# CoNi4Cu5 (P-6m2): volume per atom against biaxial strain in the (0001) plane

We look for the biaxial strain in the (0001) plane that brings the volume per atom of CoNi4Cu5 (P-6m2) to 11.452 Å³. A deviation of 0.050 Å³ is allowed. The method is PET-OMat-S, in UPET. The choice of setting is limited to -3, -1.5, 0, +1.5 and +3 %.

The calculation at 0 % comes first. It gives 11.226 Å³. So far the value is too low. Since stretching a crystal usually gives it more volume, we move to +3 %. The result is 11.677 Å³.

The last two runs give a straight line. It reaches the target at about +1.5 %. We run at +1.5 %, the nearest setting, and get 11.458 Å³. The result is close enough to 11.452 Å³. The search ends after three runs.